Using HSE06 in VASP, I calculate the band gap of 11 crystals that contain germanium one by one until one comes to 4.13 eV, within 0.10 eV. Before these calculations, I relaxed the crystal structures with a different method, PBE.

I list the known mean atomic mass for each candidate here.

```
candidate,mean atomic mass (u)
Ge3TeSeS (Cm),76.09
TiGeO3 (P4mm),33.70
GeSnO4 (Pmn2_1),42.56
Ge6Sn3Te3SeS5 (P31m),78.55
HfSiGe4N8 (C2/m),43.51
HfSiGeSnO8 (Cm),43.83
ZrTiGe2O8 (P2),34.36
ZrTi2GeO8 (P2),32.30
Si3GeO8 (C2/m),23.74
HfGeO4 (P-4m2),52.52
Ge3Sn2Te5 (C2/m),109.33
```

Earlier results for crystals that contain germanium show that those with a higher mean atomic mass mostly have a smaller band gap. I use this to choose the next candidate.

I start with ZrTi2GeO8. The calculation gives 4.27 eV. Since the value is too high, I move to ZrTiGe2O8, whose mean atomic mass is higher at 34.36 u. The result is 4.17 eV. That fits 4.13 eV within the tolerance, and the search ends after two runs.